Among 10 crystals that contain mercury, we look for one with an elastic constant C11 of 70 GPa, within 6 GPa. The elastic constant C11 is calculated for one candidate at a time with SevenNet-0 in SevenNet 0.13.0. Previous calculations have established the volume per atom of every candidate. These values are collected in the following table.

| candidate | structure | volume per atom (Å³) |
|---|---|---|
| Mg3HgSeS3 | P3m1 | 24.853 |
| Mg3HgS4 | P3m1 | 24.080 |
| CdHgS2 | P3m1 | 26.745 |
| MgHgS2 | R-3m | 24.828 |
| Nb3Hg | Pm-3n | 18.722 |
| MgHg7O8 | P3m1 | 17.602 |
| Be7HgTe2S6 | P3m1 | 17.741 |
| MnHgO3 | cubic perovskite | 11.337 |
| Cd4HgO5 | I4/m | 13.951 |
| GaHgSn2O6 | R3 | 12.658 |

Previous results for crystals that contain mercury point to a pattern. Those with a larger volume per atom tend to have a lower elastic constant C11, and this pattern steers the search. First in line is MgHg7O8, with a result of 92 GPa. To bring the value down toward the target, we take Nb3Hg, with a larger volume per atom of 18.722 Å³. Its result is 260 GPa. The rule of thumb does not hold for Nb3Hg, whose result moved away from the target. Other things besides the volume per atom matter, so the search continues. To bring the value down toward the target, we take CdHgS2, with a larger volume per atom of 26.745 Å³. Its result is 67 GPa. With this, the target of 70 GPa is met within the tolerance, and the search among the crystals is over.